Density among crystals of three elements

Using PET-OMat-S+D3(BJ) in UPET, the density of 11 crystals of three elements is calculated one candidate at a time until one lies within 0.07 g/cm³ of 3.07 g/cm³.

The mean atomic mass of each candidate is already known and is listed below.

```
candidate  structure  mean atomic mass (u)
Al2AsP            Cm                 39.96
ZnAl2Se4         I-4                 62.18
Mg2TeS          P3m1                 52.07
Hg3SO6        P3_121                 72.98
CuInS2         I-42d                 60.62
Zn3Cd2S5         R3m                 58.13
Ga2SeS         P-6m2                 62.62
Al5InSb6        C222                 81.69
Mg4Te3Se       P-43m                 69.87
AlIn4P5          R3m                 64.11
Al4Se3S           Cm                 47.11
```

For crystals of three elements, earlier results indicate that the density is mostly higher where the mean atomic mass is higher. The choice of candidates follows this. For the first candidate, CuInS2, the density comes out as 4.82 g/cm³. The result exceeds the target. The next candidate therefore has a lower mean atomic mass: Al4Se3S (47.11 u), which gives 3.30 g/cm³. This lies above the target. With its lower mean atomic mass of 39.96 u, Al2AsP is calculated next and gives 3.09 g/cm³. The crystal matches the target value 3.07 g/cm³ within the tolerance, which ends the search.